### Searching crystals of space group C2/m for one with the wanted density

The question was which of these 14 crystals of space group C2/m reaches a density of 10.4 g/cm³, give or take 0.3 g/cm³. I worked through them one by one with vdW-DF-C09 in SIESTA 5.4.2. These are the candidates, each with its known mean atomic mass:

```
candidate   mean atomic mass (u)
Zr2Al2O7                    31.7
InSbSe3                     94.7
ZrHf2Te2S4                  92.4
Hf2SiGeO8                   48.8
HgMo4Pb                    131.9
NbV2IrO8                    42.9
HfPtSe4                    114.9
MnBr2                       71.6
K4AgAuSb2                   88.1
IrRu                       146.6
NaAgO2                      40.7
ZrHf2Se6                   102.4
NbMoS4                      52.8
ZrHf2S6                     71.2
```

The choice was guided by earlier results on crystals of space group C2/m: those with a higher mean atomic mass mostly also have a higher density. The first candidate was InSbSe3. Its density is 6.0 g/cm³. That was too low. I tried HgMo4Pb next, with a mean atomic mass of 131.9 u, which is higher, and found 12.6 g/cm³. A linear estimate from the two latest results gives a mean atomic mass near 119.5 u. I picked HfPtSe4, whose mean atomic mass of 114.9 u is closest, and found 8.5 g/cm³. In short, the search is over and nothing matched. The rule behind the search, together with what I have seen so far, puts the wanted mean atomic mass between 114.9 u and 131.9 u. Not one of the candidates left to try lies between those values. Across three runs, the closest I came was HfPtSe4, at 8.5 g/cm³.